Of 11 films that contain niobium, the aim was to identify one with a work function of 4.44 eV, to within 0.04 eV. The work function was obtained with PBE in VASP 6.6.1, candidate by candidate.

The mean nearest-neighbour distance of each candidate was already known from earlier calculations and is listed below.

| candidate | crystal structure | film | mean nearest-neighbour distance (Å) |
|---|---|---|---|
| TaNbSb2(010) | Imm2 | 3.7 Å | 2.7454 |
| NbNiSi(110) | half-Heusler | 8.0 Å | 2.3954 |
| ZrNb2N3(10-10) | – | 8 Å, Zr at the surface | 2.1801 |
| NbVP2(010) | Imm2 | 6.6 Å | 2.4252 |
| NbW(010) | Cmme | 4.6 Å | 2.6790 |
| NbW2Si6(100) | C2/m | 12.0 Å | 2.5795 |
| Nb2CS(010) | Imm2 | 7.9 Å | 2.2624 |
| Ta4Nb2C3(10-10) | – | 8 Å, Nb at the surface | 2.1522 |
| NbMoAs2(010) | P2_1/m | 6.9 Å | 2.4987 |
| Ta2NbC3(001) | I4/mmm | 13.5 Å | 2.1846 |
| TiNbRu2(110) | Heusler | 8.8 Å | 2.6233 |

Among films that contain niobium, earlier results had shown that a larger mean nearest-neighbour distance was mostly accompanied by a larger work function. I used this to choose the next candidate.

The search began with NbW2Si6(100), which gave 4.32 eV. Since the result was too low, the next candidate was chosen with a larger mean nearest-neighbour distance. This was TiNbRu2(110) (2.6233 Å), which gave 4.44 eV. This crystal met the target within the tolerance, which concluded the search after two runs.